This section follows a search for the share of Hf replaced by Zr that gives Hf4CN3 (Cmmm) a volume per atom of 11.70 Å³, within 0.02 Å³, the volume per atom being calculated with PET-OMAD-S in UPET. It should be kept in mind that the available settings are restricted to 0, 25, 50, 75 and 100 %, and no calculation can be performed between or beyond them.

Starting at 75 %, one obtains 11.91 Å³. The result exceeds the target. With only one run it is not yet known which way the setting should change, so a second run follows at 25 %, and it yields 11.69 Å³. The result falls within the tolerance of the target, and the search is complete after two runs.